This search looks for the pressure that brings the volume per atom of HfTiO4 (R-3m) to 10.12 Å³ within 0.03 Å³. All runs use MACE-MPA-0 in MACE 0.3.16. For now, the runs are limited to the settings 0, 5, 10, 15 and 20 GPa.

A first run at 5 GPa comes out at 9.94 Å³.

Our value at this stage is too low, and pressure lowers the volume per atom. The next setting is therefore 0 GPa, with a result of 10.13 Å³.

That is close enough to 10.12 Å³, and the search stops after two runs.

Exactly 10.12 Å³ would correspond to about 0.26 GPa, interpolated between the runs.